Which of 11 crystals of space group I4_1/a has a minimum direct gap of 4.166 eV, within 0.100 eV? The minimum direct gap is calculated with PBEsol in GPAW 26.7.0, one candidate at a time. Earlier calculations give the formation energy of each candidate, as listed below.

| candidate | formation energy (eV/atom) |
|---|---|
| BiAsO4 | -1.33 |
| ZrHfSe4 | -1.08 |
| ZnAg2O4 | -0.40 |
| ZnCu2O4 | -0.70 |
| CaZnF4 | -3.10 |
| VAlO4 | -2.42 |
| YVO4 | -3.04 |
| WPbSe4 | -0.17 |
| SrAu2O4 | -1.08 |
| LaNbO4 | -3.22 |
| BiAsS4 | -0.02 |

Earlier results for crystals of space group I4_1/a show that those with a higher formation energy mostly have a smaller minimum direct gap, and this guides the choice.

The first calculation, for ZrHfSe4, gives 0.644 eV.

The result is too low. Next is LaNbO4, whose formation energy is lower at -3.22 eV/atom, and it gives 4.222 eV.

This crystal meets the target within the tolerance, which ends the search.